For ZnCO3 (R-3c), the pressure is to be found at which the band gap equals 3.681 eV within 0.008 eV. Runs are made with PBEsol in VASP. The available settings are restricted to 0, 5, 10, 15 and 20 GPa.

A first calculation is made at 0 GPa, with the result 3.607 eV. At the outermost setting used in the first run, the value came out too low, which leaves only the settings on one side. Of these, 10 GPa is taken next and gives 3.723 eV.

A straight line through the last two runs reaches the target at about 6.4 GPa. The nearest available setting, 5 GPa, gives 3.681 eV. The run at 5 GPa gives 3.681 eV, which satisfies the target. In all, three runs were required.

In the table below, each run is given in the order in which it was performed.

| pressure (GPa) | band gap (eV) |
|---|---|
| 0 | 3.607 |
| 10 | 3.723 |
| 5 | 3.681 |